**Searching crystals that contain tin for a target mean nearest-neighbour distance**

Here there are 11 crystals that contain tin, and the goal is the one whose mean nearest-neighbour distance comes to 2.167 Å, within 0.030 Å. Each candidate is calculated separately with PW91, using GPAW.

The table below gives the mean atomic mass, which we already have for each candidate.

```json
[
  {"candidate": "SnGeSiC", "structure": "R3m", "mean atomic mass (u)": 58},
  {"candidate": "AuPdSnSb", "structure": "P3m1", "mean atomic mass (u)": 136},
  {"candidate": "SrSnO3", "structure": "cubic perovskite", "mean atomic mass (u)": 51},
  {"candidate": "GeSn", "structure": "NiAs type", "mean atomic mass (u)": 96},
  {"candidate": "SnSiO4", "structure": "I-4", "mean atomic mass (u)": 35},
  {"candidate": "Li2HgSn", "structure": "F-43m", "mean atomic mass (u)": 83},
  {"candidate": "Cs2SnBr6", "structure": "Fm-3m", "mean atomic mass (u)": 96},
  {"candidate": "ZnSn2SeS2", "structure": "P3m1", "mean atomic mass (u)": 74},
  {"candidate": "Sr2TiSnO6", "structure": "Fm-3m", "mean atomic mass (u)": 44},
  {"candidate": "MgSnN2", "structure": "I-42d", "mean atomic mass (u)": 43},
  {"candidate": "Cs2SnI6", "structure": "Fm-3m", "mean atomic mass (u)": 127}
]
```

For crystals that contain tin, earlier results show that the mean atomic mass and the mean nearest-neighbour distance mostly rise together, with a higher mean atomic mass going along with a larger mean nearest-neighbour distance, and that guides the search.

Our first pick is ZnSn2SeS2. It comes out at 2.556 Å. We're above the target, so we pick Sr2TiSnO6, whose mean atomic mass of 44 u is lower. That gives 2.148 Å. So this is the crystal we were looking for.